At what pressure does Sr2NbBiO6 (P4/mmm) reach a mean nearest-neighbour distance of 2.22 Å, within 0.01 Å? I worked it out with PBE calculations in Quantum ESPRESSO 7.5. My runs are limited to 0, 5, 10 and 20 GPa, with nothing in between.

My first run was at 0 GPa, which gives 2.24 Å.

The current value is too high. I went to 10 GPa because pressure usually brings the atoms closer together, and that run returned 2.20 Å.

Fitting a straight line to the last two points puts the target near 5.0 GPa, so I ran the closest available setting, 5 GPa, and got 2.22 Å.

That is within the tolerance, so I stopped there.